To pin down the pressure at which PbZrO3 (cubic perovskite) had a band gap of 2.38 eV, within 0.01 eV, a series of PBE runs was made in SIESTA. Only a fixed set of settings was available for the simulations: 0, 2, 4, 6 and 8 GPa.

The initial run was made at 0 GPa and gave 2.28 eV. The first run had used the setting at one end of the range, and its value came out too low. That left only settings on one side, so the next run used 2 GPa, which gave 2.32 eV. The result moved toward the target without reaching it, so the search continued to 6 GPa, which gave 2.38 eV. With that, the target of 2.38 eV was met, and the search stopped.